This search looks for the pressure that brings the band gap of Hf3SnO8 (P-4m2) to 4.993 eV, within 0.008 eV, using GLLB-SC in GPAW 26.7.0. Structures were relaxed beforehand with r2SCAN. Possible settings: 0, 2, 4 and 6 GPa only.

Starting at 0 GPa: 4.932 eV. 4 GPa comes next, because the first run, made at an extreme setting, gave too low a value and left settings on one side only. Result: 5.040 eV. A linear estimate from the last two runs points to about 2.3 GPa. The closest available setting, 2 GPa, gives 4.989 eV. The search ends with this run, as the result lies within the tolerance.